Target volume per atom in crystals of space group Im-3: a candidate search

The search is for a crystal among 11 crystals of space group Im-3 whose volume per atom is 17.325 Å³ within 0.600 Å³. Calculations with PET-OMat-S in UPET 0.3.1 are done for one candidate at a time.

For each candidate, the mean atomic mass is already available:

```
candidate    mean atomic mass (u)
IrSb3                      139.38
CaV4Cu3O12                  31.32
TiGa12                      68.04
LaRu4Sb12                  117.90
NaNi4Sb12                  101.11
Hf4Zn3SnO12                 61.04
CaCu3Pt4O12                 60.15
CaMn4Cu3O12                 32.12
Ga12Mo                      71.74
NiSb3                      105.99
NaCo4Sb12                  101.17
```

For crystals of space group Im-3, earlier results show that a higher mean atomic mass mostly goes with a larger volume per atom. This was used to guide the choice. The first candidate is LaRu4Sb12, for which a volume per atom of 24.316 Å³ is obtained. To bring the result down, Ga12Mo was tried, having a lower mean atomic mass of 71.74 u. It gives 17.643 Å³. This crystal meets the tolerance and is the one that was looked for.